### Adjusting strain along [100] under uniaxial stress to obtain a given volume per atom for Tl2ICl (Amm2)

I want to find the strain along [100] under uniaxial stress at which Tl2ICl (Amm2) has a volume per atom of 33.70 Å³, within 0.02 Å³. For this, I run PBEsol calculations in the unnamed plane-wave code. The protocol allows runs at -4.5, -3, -1.5 and 0 % and at no other settings.

The first run, at 0 %, gives 33.93 Å³.

So far the value is too high. It is known that stretching a crystal usually gives it more volume. I therefore choose −3 % as the next setting and obtain 33.70 Å³. With 33.70 Å³ at −3 %, the target of 33.70 Å³ is met. I needed two runs.